The task: find the strain along [110] under uniaxial stress at which TiFeO4 (I-4m2) has a transverse strain of 0.30 %, give or take 0.06 %. Calculations with PBEsol, run in VASP, will answer it. For this question, the allowed settings are -1.5, -0.75, +0.75 and +1.5 %. A run at any other setting is not possible.

The first calculation, at −1.5 %, gives 0.62 %. So far the value is too high. Since a crystal that is stretched in one direction usually shrinks across it, the next setting should lie on the side this points to, so we try −0.75 %. It gives 0.32 %. This result is close enough to the target of 0.30 %, and the search stops here after two runs.